Searching among bismuth-doped crystals for a target substitution energy

Among 11 bismuth-doped crystals, we look for a substitution energy of 2.4 eV, within 0.3 eV. The substitution energy of each candidate is calculated in turn, with r2SCAN+rVV10 in the unnamed code. Before starting, it helps to look at what is already known. The distance to the site's neighbours of each candidate has been calculated before and is given below.

| candidate | crystal structure | defect | mean distance to neighbours (Å) |
|---|---|---|---|
| TaAs | I4_1md | Bi-doped, cell of 36 atoms | 2.7449 |
| CaWO4 | I4_1/a | Bi-doped, cell of 48 atoms | 2.4371 |
| ZnGa2O4 | spinel | Bi-doped, cell of 28 atoms | 2.1951 |
| Sr2SnO4 | Cmce | Bi-doped, cell of 28 atoms | 2.1882 |
| Mo2TeSeS2 | P3m1 | Bi-doped, cell of 36 atoms | 2.8511 |
| LiNbO3 | R3c | Bi-doped, cell of 40 atoms | 2.3596 |
| MgVO3 | Cmcm | Bi-doped, cell of 40 atoms | 2.0932 |
| Sb2Te2Se | R-3m | Bi-doped, cell of 35 atoms | 3.0465 |
| Sn3Te4 | R-3m | Bi-doped, cell of 28 atoms | 3.1411 |
| WMoTe2Se2 | P3m1 | Bi-doped, cell of 48 atoms | 2.8516 |
| TiW2CN2 | P-6m2 | Bi-doped, cell of 24 atoms | 2.3602 |

For bismuth-doped crystals, earlier results give a useful rule: the distance to the site's neighbours and the substitution energy mostly move in opposite directions, so a larger distance to the site's neighbours points to a lower substitution energy. We let this guide the search.

We begin with Bi-doped ZnGa2O4, which gives 4.8 eV.

Since we are above the target, we move to a larger distance to the site's neighbours. The candidate is Bi-doped CaWO4 (2.4371 Å), and it gives 7.0 eV.

With Bi-doped CaWO4, the result moved away from the target although the distance to the site's neighbours pointed the other way. We take this into account and go on. To bring the result down, we pick a crystal with a larger distance to the site's neighbours, namely Bi-doped Sn3Te4 at 3.1411 Å. The calculation gives 0.1 eV.

A linear estimate from the last two results points to a distance to the site's neighbours near 2.9064 Å. The closest remaining candidate is Bi-doped WMoTe2Se2 (2.8516 Å), which gives 2.4 eV.

That is within the tolerance, so this crystal is the one we wanted.